Which biaxial strain in the (001) plane brings LuAl2 (cubic Laves) to the target volume per atom?

We want the biaxial strain in the (001) plane that brings the volume per atom of LuAl2 (cubic Laves) to 18.930 Å³, allowing 0.040 Å³ either way. Calculations with PET-MAD-S 1.6 in UPET settle this. Calculations are only available at the following settings: -0.75, 0, +0.75 and +1.5 %.

The starting point is 0 %, with a result of 19.163 Å³.

The value so far is too high. Since stretching a crystal usually gives it more volume, the next setting to try is -0.75 %, which gave 18.915 Å³. With that, the result is within the tolerance and the search is done.